Using r2SCAN+D3(BJ) in VASP, we search for the biaxial strain in the (010) plane at which the density of AgAuS2 (C2/m) comes to 7.394 g/cm³, allowing a deviation of 0.010 g/cm³. We can run the calculation only at 0, +0.75, +1.5 and +2.25 %.

At 0 %, the starting point, the calculation yields 7.656 g/cm³. So far the value is too high. Given that stretching a crystal usually lowers its density, the search turns to +1.5 %, where the calculation yields 7.484 g/cm³. A straight line through the last two runs reaches the target at about +2.28 %. The nearest available setting is +2.25 %, and it gives 7.399 g/cm³. The result is close enough to the target of 7.394 g/cm³, so no further run is needed.